## Finding the pressure that gives Zr (hcp) its wanted minimum optical phonon frequency

At which pressure does the minimum optical phonon frequency of Zr (hcp) reach 57.99 cm⁻¹, within 0.40 cm⁻¹? Calculations with PET-OMAD-S in UPET answer this. Only the settings 0, 1.5, 3 and 4.5 GPa are available for a run, and the search stays within them.

We start at 1.5 GPa and obtain 63.67 cm⁻¹. The value is too high, but one run cannot tell us the direction. So we try 0 GPa and obtain 66.16 cm⁻¹. From a straight line through the last two points, the target lies at about 4.9 GPa. The nearest setting, 4.5 GPa, gives 58.01 cm⁻¹. The search ends here, since the result matches 57.99 cm⁻¹ within the tolerance.